### Which of the crystals of four elements has the wanted volume per atom

This search looks among 11 crystals of four elements for one with a volume per atom of 11.379 Å³, within 0.800 Å³. Candidates are calculated one by one with PBE in VASP. All candidates have a known mean atomic mass. The table gives these values.

\begin{tabular}{lrr}
\hline
candidate & structure & mean atomic mass (u) \\
\hline
ZnPb3Se3S & R3m & 119 \\
Li2VAlO4 & P2/m & 19 \\
Al3In3Sb4As2 & Cm & 89 \\
FeCo2Ni2Ru & Pm & 65 \\
Sr2AgCBr & P4/mmm & 75 \\
HfTa2ZnO8 & P2 & 61 \\
Tb6Cd4Ni12Pd & Im-3m & 96 \\
HoNi3Rh3Si4 & P-6m2 & 69 \\
CaDyCo3As4 & I4/mmm & 75 \\
Al2GaBSb4 & Pm & 78 \\
La2AgPbSb4 & P-4m2 & 135 \\
\hline
\end{tabular}

We choose candidates using a trend in earlier results for crystals of four elements. In these, the volume per atom is mostly larger when the mean atomic mass is higher. For Al2GaBSb4, the first candidate, the calculated volume per atom is 26.938 Å³. This is too high, so the next candidate has a lower mean atomic mass: Li2VAlO4, with 19 u. It gives 8.716 Å³. The result is below the target. The next choice is HfTa2ZnO8, with a higher mean atomic mass of 61 u. It gives 11.924 Å³. This crystal is the one we looked for. The search ends here.